One at a time, 14 crystals that contain tungsten are calculated with PBE in VASP until one reaches a formation energy of -2.0131 eV/atom, within 0.0900 eV/atom. The candidates and their known mean atomic masses:

| candidate | structure | mean atomic mass (u) |
|---|---|---|
| WGeO4 | Pnna | 53.41 |
| ZrHfWN3 | P3m1 | 82.60 |
| VWSi4 | C2/m | 57.85 |
| Ta5NbW6 | Cm | 175.06 |
| WMoO6 | R-3m | 46.97 |
| W3Si5Ge | Cm | 84.95 |
| In3W | Fm-3m | 132.07 |
| CrWO4 | Immm | 49.97 |
| AlWN2 | P6_3/mmc | 59.71 |
| TaWC | R3m | 125.60 |
| CoW3 | Cu3Au type | 152.61 |
| WTeO2 | P4/mmm | 85.86 |
| TaW | CsCl type | 182.39 |
| TaWCO | P3m1 | 98.20 |

Among crystals that contain tungsten, earlier results link a higher mean atomic mass to a higher formation energy in most cases. The search uses this. For TaWC, the first candidate, the formation energy comes out as -0.2501 eV/atom. Above the target. Next is WMoO6, whose mean atomic mass is lower at 46.97 u, giving -2.0108 eV/atom. This crystal is the one sought, and the search ends.